The question is which of 11 crystals that contain oxygen has a density of 4.983 g/cm³, within 0.100 g/cm³. We calculate the density one candidate at a time, with PBEsol in the unnamed code.

The table below lists the known mean atomic mass of each candidate.

\begin{tabular}{lrr}
\hline
candidate & structure & mean atomic mass (u) \\
\hline
FeSeO4 & Cmcm & 33.14 \\
LiTaP3HO10 & C2 & 27.61 \\
SnO2 & C2/m & 50.24 \\
SrAs2O6 & P-31m & 37.05 \\
TiSiO4 & P2\_1/c & 23.32 \\
BaRuO3 & cubic perovskite & 57.28 \\
Sr3La3Ga2O10 & Fmm2 & 54.39 \\
HfNb3Se5O3 & Pmm2 & 75.01 \\
Cu3AgO2 & R-3m & 55.08 \\
Zn4Cd3CuO8 & Cm & 49.39 \\
La2ZrPbO6 & R-3 & 67.22 \\
\hline
\end{tabular}

We are guided by earlier results for crystals that contain oxygen, in which those with a higher mean atomic mass mostly show a higher density. We start with SnO2, which gives 5.910 g/cm³. Since the value is too high, we pick a candidate with a lower mean atomic mass. That is SrAs2O6, at 37.05 u, which yields 4.934 g/cm³. This is the crystal we were looking for, and the search ends here.